In this exercise, the strain along [100] under uniaxial stress is varied until the density of NbWMo2S8 (Pmm2) equals 5.738 g/cm³ within 0.008 g/cm³. The values are calculated with PBE+D3(BJ) using VASP 6.6.1. Only the settings -3, -2, -1 and 0 % may be used for runs. Intermediate values are not accessible.

The calculation at 0 %, our starting point, gives 5.715 g/cm³. We know from physics that stretching a crystal usually lowers its density. With the present value too low, the appropriate next setting is −2 %, and the calculation there gives 5.794 g/cm³. A linear estimate from the last two results places the target near −0.6 %. We therefore run at −1 %, the nearest setting available, and obtain 5.754 g/cm³. The search ends without a suitable setting. The results for −1 % and 0 %, which are adjacent settings, lie on either side of 5.738 g/cm³, yet neither is within the tolerance. Of the two, −1 % comes closest, giving 5.754 g/cm³. Interpolating linearly between them, one would reach the target at about −0.6 %.